**Looking through crystals of space group I4/mmm that contain cobalt for the density of states near the Fermi level we are after**

Take 10 crystals of space group I4/mmm that contain cobalt. We look for a density of states near the Fermi level of 0.492 states/eV per atom, with a tolerance of 0.020 states/eV per atom. We calculate one crystal after another with PBE in Quantum ESPRESSO. We do know the mean atomic mass of every candidate. The table lists it:

```json
[
  {"candidate": "CaCo2As2", "mean atomic mass (u)": 62},
  {"candidate": "Co2NiCu", "mean atomic mass (u)": 60},
  {"candidate": "Co2Au", "mean atomic mass (u)": 105},
  {"candidate": "ZrCo2Si2", "mean atomic mass (u)": 53},
  {"candidate": "Al2Co", "mean atomic mass (u)": 38},
  {"candidate": "Co2PdSi6", "mean atomic mass (u)": 44},
  {"candidate": "Co2NiSi6", "mean atomic mass (u)": 38},
  {"candidate": "Co2PtSi6", "mean atomic mass (u)": 53},
  {"candidate": "FeCo2Pt2", "mean atomic mass (u)": 113},
  {"candidate": "LaCo2B2", "mean atomic mass (u)": 56}
]
```

Among crystals of space group I4/mmm that contain cobalt, earlier results link the two properties. A higher mean atomic mass mostly comes with a higher density of states near the Fermi level. That guides the next choice. We start with Co2Au. The result is 0.860 states/eV per atom. The value is above the target. Next comes a crystal with a lower mean atomic mass: Co2NiCu, at 60 u. Its result is 1.202 states/eV per atom. That is a step back. Co2NiCu moved away from the target, against the trend. So the mean atomic mass alone does not decide it. To bring the value down toward the target, we try a lower mean atomic mass. Al2Co, at 38 u, gives 0.500 states/eV per atom. That is close enough to the target. This crystal is the one, and it took three runs to find.